We are looking for a crystal with a lattice parameter a of 5.9962 Å, within 0.0300 Å, among 12 crystals with the Heusler structure. The lattice parameter a of each candidate is calculated with PET-OMAD-S in UPET, one by one. Here is the known mean atomic mass for each candidate:

```
candidate  mean atomic mass (u)
Mg2ZnAg                      55
LiPd2Si                      62
TiTaRu2                     108
SrCdHg2                     150
Sc2PdPt                      98
TiVRu2                       75
TiNbRu2                      86
V2CrFe                       52
Ga2CuIr                      99
ScInPd2                      93
Al2CoRu                      53
TiFe2Sn                      70
```

Previous results give us a rule of thumb for crystals with the Heusler structure. When their mean atomic mass is higher, their lattice parameter a is mostly larger too, and this guides the choice.

Our first calculation, for LiPd2Si, gives 5.8664 Å. That falls short of the target, which points to a higher mean atomic mass. The choice is TiFe2Sn, with a mean atomic mass of 70 u, and it comes out at 5.9598 Å. A straight line through the last two results puts the target at a mean atomic mass of about 73 u. Of the crystals left, TiVRu2 comes closest, at 75 u, and it gives 6.0132 Å. This crystal fits the target of 5.9962 Å, and the search ends here.